**Selecting from films that contain titanium by work function**

The search covers 10 films that contain titanium. Sought: a work function of 3.925 eV within 0.040 eV, calculated with PBEsol in VASP 6.6.1, one candidate per run. Known mean nearest-neighbour distance per candidate, taken from previous calculations:

| candidate | crystal structure | film | mean nearest-neighbour distance (Å) |
|---|---|---|---|
| TiAl5AgW2(010) | Fmm2 | 20.2 Å | 2.6189 |
| TiMo2(001) | Fmmm | 19.7 Å | 2.6420 |
| Ti2SiGe3(100) | C2 | 4.3 Å | 2.5500 |
| TiNiSi4(11-20) | R-3m | 7.3 Å | 2.3225 |
| Ti7Se2S5(11-20) | – | 11 Å, Se at the surface | 2.4411 |
| Hf2TiC3(10-10) | P-3m1 | 8.3 Å | 2.1225 |
| TiNi2W(110) | P4/mmm | 7.5 Å | 2.5133 |
| Ti5NbN6(100) | C2/m | 12.7 Å | 2.0650 |
| TiCu2(001) | Cmcm | 6.5 Å | 2.5482 |
| Ti2Ta2Nb2C3(001) | C2/m | 21.7 Å | 2.1227 |

The choice of candidate relies on earlier results for films that contain titanium, in which a larger mean nearest-neighbour distance mostly came with a larger work function.

Run 1: TiMo2(001). Result 4.869 eV.

Since the value is above the target, TiNiSi4(11-20) follows, with its smaller mean nearest-neighbour distance of 2.3225 Å. It gives 4.580 eV.

A smaller mean nearest-neighbour distance should lower the result. Candidate Ti5NbN6(100) (2.0650 Å) gives 3.130 eV.

A larger mean nearest-neighbour distance should raise the result. Candidate Ti2Ta2Nb2C3(001) (2.1227 Å) gives 4.533 eV.

A linear estimate through the last two points gives a mean nearest-neighbour distance of about 2.0977 Å. Candidate Hf2TiC3(10-10) (2.1225 Å) is nearest and gives 3.681 eV.

Search ended without a match after five runs. From the results so far and the search rule, the wanted crystal should have a mean nearest-neighbour distance between 2.1225 Å and 2.1227 Å, but no untried candidate falls in that range. Closest result: Hf2TiC3(10-10), at 3.681 eV.